**Solution: choosing the pressure that gives CsK2Sb (Heusler) its wanted maximum zone-centre phonon frequency without LO shift**

Using PBEsol in VASP 6.6.1, runs at several settings of pressure are made until the maximum zone-centre phonon frequency without LO shift of CsK2Sb (Heusler) lies within 2 cm⁻¹ of 121 cm⁻¹. At settings other than 0, 1.5, 3, 4.5 and 6 GPa, no runs are possible.

The first run, at 0 GPa, gives 110 cm⁻¹. Result of the first run: too low, at an extreme setting. That leaves the settings on one side only. Next: 1.5 GPa, which gives 122 cm⁻¹. This is within the tolerance, so the search ends here.